In this section I look for the pressure that brings the lattice parameter a of NbSnS2 (P6_3/mmc) to 3.320 Å, within 0.004 Å, with calculations done in VASP 6.6.1 at the r2SCAN level. Only the settings 0, 1.5, 3, 4.5 and 6 GPa were available for the runs.

A first run was made at 0 GPa and gave 3.339 Å. Physics gives a clear hint here: pressure usually shortens the lattice parameters. With the value too high, the next setting to try was 1.5 GPa, and it produced 3.318 Å. That is within the tolerance, so this run concluded the search. If one interpolates between the runs, the value of exactly 3.320 Å would lie at about 1.36 GPa.